This search looks for a crystal with a density of 4.768 g/cm³, within 0.100 g/cm³, among 11 crystals that contain sulfur. The density is calculated with PBE in VASP 6.6.1, one candidate at a time. The table below gives the known mean atomic mass of each candidate.

```
candidate	structure	mean atomic mass (u)
Zn2Cd2TeS3	P3m1	72
MgZn4Se2S3	R3m	54
LiNbSO	Pm	37
Pb5SeS4	R-3m	124
Mg4TeSeS2	Pm	46
SrMnS3	P6_3mc	48
HgS	P3_121	116
Zn3Se2S	I-4m2	64
NiS3	Pmmm	39
Ba4SnPb3S8	P1	97
ZrWS4	P1	67
```

Among crystals that contain sulfur, a higher mean atomic mass mostly goes with a higher density. The search uses this to choose the next candidate.

1. The first candidate is ZrWS4. Its density comes out as 3.984 g/cm³.
2. The value is too low. Zn2Cd2TeS3 is calculated next, because its mean atomic mass of 72 u is higher. The result is 4.761 g/cm³.

Its result matches the target of 4.768 g/cm³ within the tolerance. This crystal is the one sought.